**A Debye temperature to order: choosing from crystals that contain tin**

Which of 11 crystals that contain tin has a Debye temperature of 346 K, within 10 K? I calculated the Debye temperature with MACE-MPA-0 in MACE 0.3.16, one candidate at a time. Here is the mean atomic mass of each candidate, known in advance:

| candidate | structure | mean atomic mass (u) |
|---|---|---|
| Si5Ge2SnC4 | R3 | 37.7 |
| Si2Ge4Sn3C | Cm | 71.5 |
| YNbNi2Sn2 | R3m | 89.4 |
| CdSiGeSnO7 | P1 | 40.3 |
| Ti2SnPbO6 | P4mm | 51.8 |
| ZnGeSnO4 | Pmma | 45.8 |
| CuAgAu4Sn6 | P3m1 | 139.3 |
| AlAgSnTe4 | I-4 | 109.1 |
| GaCuSn2O6 | R3 | 46.7 |
| MgSn5O6 | Cm | 59.5 |
| Si2Sn | I-4m2 | 58.3 |

For crystals that contain tin, earlier results show a clear tendency: a higher mean atomic mass mostly comes with a lower Debye temperature. I let this guide the choice.

I started with ZnGeSnO4, which gives 393 K. The result is above the target, so I picked MgSn5O6, whose mean atomic mass is higher at 59.5 u. It gives 198 K. By a straight line through the last two points, the target should lie at a mean atomic mass near 49.1 u. I chose GaCuSn2O6 (46.7 u) and got 408 K. Fitting a straight line to the last two results suggests a mean atomic mass of about 50.5 u. The nearest remaining candidate, Ti2SnPbO6 with 51.8 u, gives 343 K. At 343 K, Ti2SnPbO6 hits the target. I needed four runs to get there.